Share of Al replaced by Sc required for a target mean nearest-neighbour distance in AlN (zinc blende)

Goal: a mean nearest-neighbour distance of 1.97 Å for AlN (zinc blende), within 0.01 Å, set by share of Al replaced by Sc. All runs are PBEsol calculations in the unnamed code. Permitted settings for the runs are 0, 25, 50, 75 and 100 %. Intermediate values are not available.

Run 1 is at 75 %: 2.00 Å. The value is above target. To find the direction, the next run is at 25 %: 1.93 Å. The last two runs, joined by a straight line, meet the target at roughly 54 %. The next run is at 50 %: 1.97 Å. The target is met within the tolerance, which ends the search.